# Finding a crystal with a chosen minimum direct gap among crystals of space group Cm

To find which of 12 crystals of space group Cm has a minimum direct gap of 1.114 eV within 0.050 eV, I calculated the minimum direct gap for one candidate at a time with r2SCAN+D3(BJ) in GPAW 26.7.0. From earlier calculations we already know the volume per atom of each candidate:

| candidate | volume per atom (Å³) |
|---|---|
| In5BiTe9 | 32.179 |
| Ga4Se3S | 23.808 |
| AlGa3As2P2 | 21.427 |
| AlIn3P4 | 23.976 |
| Hf2SeS3 | 22.989 |
| Ga2TeSe | 27.440 |
| Sc2Te2S | 26.565 |
| Mo2SeS3 | 18.434 |
| Ga2In2Se3S | 26.070 |
| GeSnBi4Se8 | 27.980 |
| MgSn5O6 | 16.880 |
| WMoSe4 | 20.454 |

What helps in picking candidates is that, for crystals of space group Cm, earlier results mostly pair a larger volume per atom with a smaller minimum direct gap.

I started with Sc2Te2S, which gives 0.335 eV. The result is below the target, so I moved to a crystal with a smaller volume per atom, namely WMoSe4 (20.454 Å³). That gives 1.470 eV. Drawing a straight line through the last two points, the target sits near a volume per atom of 22.371 Å³. The closest remaining crystal is Hf2SeS3, at 22.989 Å³, which gives 1.206 eV. The linear estimate through the last two runs is a volume per atom near 23.872 Å³. The best match left is Ga4Se3S, with 23.808 Å³, giving 1.599 eV. With Ga4Se3S the value went the wrong way, which shows that the volume per atom is not the only factor. We are above the target, so I chose Ga2In2Se3S, which has a larger volume per atom (26.070 Å³). The calculation gives 1.116 eV. So this crystal is the one, found after five runs.